Which biaxial strain in the (110) plane brings the in-plane stress of RuSn2 (I4/mcm) to −3.0 GPa, within 0.5 GPa? HSE06 calculations in the unnamed plane-wave code are made at several settings to find out. Runs are available only at -2, -1, +1 and +2 %.

The first run, at +1 %, gives 2.6 GPa.

So far the value was too high. The next setting, −2 %, lies on the side indicated by the fact that more stretching needs more tensile stress. Its result was −6.0 GPa.

By a straight line through the two latest values, the target lies at about −1.0 %. At −1 %, the nearest setting, the result is −2.8 GPa.

The value is close enough to the target, so no further run is needed. The search took three runs.

The table below lists all runs described above, in the order in which they were made.

```
strain (%)  in-plane stress (GPa)
1                             2.6
−2                           −6.0
−1                           −2.8
```